Among 11 crystals that contain zinc, we seek one whose effective electron mass is 0.214 mₑ, to within 0.005 mₑ. Each candidate is calculated in turn with GLLB-SC, using GPAW. The crystal structures used here had previously been relaxed with r2SCAN.

We begin from the values of band gap found in earlier calculations, which are given for each candidate in the table.

```json
[
  {"candidate": "MgZn3O4 (P3m1)", "band gap (eV)": 3.0},
  {"candidate": "Mg3Zn3TeS5 (P3m1)", "band gap (eV)": 1.2},
  {"candidate": "ZnCd2Te2Se (Imm2)", "band gap (eV)": 1.2},
  {"candidate": "MgZnSeS (P3m1)", "band gap (eV)": 3.4},
  {"candidate": "Zn3Cd2HgS6 (P1)", "band gap (eV)": 2.4},
  {"candidate": "Zn4TeSeS2 (P3m1)", "band gap (eV)": 0.8},
  {"candidate": "ZnTe (P3m1)", "band gap (eV)": 2.0},
  {"candidate": "Zn8Se3S5 (P3m1)", "band gap (eV)": 2.6},
  {"candidate": "Zn4SeS3 (Cm)", "band gap (eV)": 3.1},
  {"candidate": "ZnCdSeS (Pm)", "band gap (eV)": 1.9},
  {"candidate": "ZnCd2SeS2 (Imm2)", "band gap (eV)": 2.2}
]
```

Since earlier results for crystals that contain zinc show that a larger band gap mostly accompanies a larger effective electron mass, we let the band gap guide the choice. For ZnTe, the first candidate, the effective electron mass is found to be 0.101 mₑ. Too low a value calls for a larger band gap. The next candidate is MgZnSeS, at 3.4 eV, and it yields 0.215 mₑ. This crystal is therefore the one sought, and the search ends here.